This search looks for the biaxial strain in the (11-20) plane that brings the volume per atom of MgZnO2 (P3m1) to 12.153 Å³. A deviation of up to 0.020 Å³ is accepted. All runs use PBE in VASP. The set of possible settings was limited to -1.5, -0.75, 0, +0.75 and +1.5 %.

Run one is at +0.75 %, with a result of 12.371 Å³.

The result so far is too high. It is known that stretching a crystal usually gives it more volume. The next run therefore uses -0.75 %. It gives 12.187 Å³.

The direction was right, but the step was too small. A run at -1.5 % goes further and yields 12.100 Å³.

No setting meets the target of 12.153 Å³. The neighbouring settings -1.5 % and -0.75 % give results on either side of it, but neither lies within the tolerance. The closer of the two is -0.75 %, with 12.187 Å³. A straight line between the two results reaches the target at about -1.04 %.

The runs described above are summarised here in the order in which they were performed.

```
strain (%)  volume per atom (Å³)
0.75                      12.371
-0.75                     12.187
-1.5                      12.100
```